**Biaxial strain in the (10-10) plane as a means of setting the density of Co5Ir5Ru2 (P3m1)**

At which biaxial strain in the (10-10) plane does the density of Co5Ir5Ru2 (P3m1) reach 15.007 g/cm³, within 0.030 g/cm³? Calculations with PET-OMat-S in UPET are used to answer this. Calculations are available at 0, +1, +2 and +3 % and at no other settings.

At 0 %, the starting point, the result is 15.430 g/cm³. So far the result is too high. It is known that stretching a crystal usually lowers its density, and this points the search toward +2 %. The value there is 15.012 g/cm³. With this result inside the tolerance, the search stops here, having taken two runs.